### Setting the volume per atom of GeSeS (P3m1) by variation of strain along [1-100] under uniaxial stress

Task: find the strain along [1-100] under uniaxial stress at which GeSeS (P3m1) has a volume per atom of 21.334 Å³ (tolerance 0.007 Å³). Calculations are run with r2SCAN+rVV10 in the unnamed plane-wave code. Runs are possible only at the following settings: -0.5, 0, +0.5 and +1 %.

The first run is made at +1 %. Result: 21.480 Å³. Result so far: too high. It is known that stretching a crystal usually gives it more volume. Accordingly, +0.5 % was run next and gave 21.430 Å³.

By a straight line through the two latest results, the target lies at about -0.46 %. The run at -0.5 %, nearest to it, gives 21.331 Å³. The value is within the tolerance, and the search was stopped here, after three runs.

All runs are collected below in the order performed.

| strain (%) | volume per atom (Å³) |
|---|---|
| 1 | 21.480 |
| 0.5 | 21.430 |
| -0.5 | 21.331 |